**Screening crystals that contain sodium for a given band gap**

To find which of 13 crystals that contain sodium has a band gap of 1.96 eV within 0.08 eV, I calculated the candidates one by one with PBE in CP2K 2026.2. From earlier calculations, I have the following values of formation energy for the candidates.

| candidate | formation energy (eV/atom) |
|---|---|
| NaTiCuN2 (P-4m2) | -0.61 |
| NaSn2As2 (R-3m) | -0.26 |
| BaNaZrBiO6 (F-43m) | -2.14 |
| Na2LiSbI6 (P4/m) | -0.90 |
| NaLaHfTiO6 (F-43m) | -3.10 |
| Na2TaNbO6 (Pmm2) | -2.61 |
| Na3Ta2NbO9 (P-3m1) | -2.64 |
| Na2CuBr2Cl (P3m1) | -1.17 |
| K5NaSe3 (P-62m) | -0.93 |
| Na3PtO2 (P4_2/mnm) | -0.93 |
| NaLiTe2 (P6_3/mmc) | -0.67 |
| NaCrSeS (R3m) | -0.94 |
| Na3PSe4 (P-42_1c) | -0.77 |

Among crystals that contain sodium, a higher formation energy has mostly gone with a smaller band gap in earlier results, and I chose candidates accordingly. The band gap of NaCrSeS, the first candidate, is 1.00 eV. To raise the result, I turned to Na2TaNbO6, which has a lower formation energy of -2.61 eV/atom. Its result is 2.00 eV. The calculation for Na2TaNbO6 gives 2.00 eV, which meets the target of 1.96 eV.